### Finding the biaxial strain in the (110) plane that gives Li2S (antifluorite) a desired volume per atom

Using SIESTA 5.4.2 with PBEsol, we looked for the biaxial strain in the (110) plane at which Li2S (antifluorite) attains a volume per atom of 15.7 Å³, accepting results within 0.1 Å³. Runs are available at -1.5, 0, +1.5 and +3 % and at no other settings.

A first run at 0 % returns 15.4 Å³. The value so far is too low. Since stretching a crystal usually gives it more volume, the next run moved to +3 %, which gave 16.2 Å³. From a straight line through the last pair of results, the target should be reached near +1.1 %. The nearest setting available to us is +1.5 %, and it yields 15.8 Å³. This is within the tolerance of the target value, so the search ends here after three runs.